For Pt6Si2Ge (P-6), the strain along [0001] under uniaxial stress is varied until the calculated volume per atom equals 14.79 Å³ within 0.01 Å³. All runs use r2SCAN in VASP. Only the following settings can be evaluated: -2, -1, 0, +1 and +2 %.

The search begins at 0 %, which gives 14.86 Å³. With the result too high, the next setting is chosen on the side indicated by physics: stretching a crystal usually gives it more volume. The run at −2 % returns 14.79 Å³. This meets the tolerance, and the search is complete after two runs.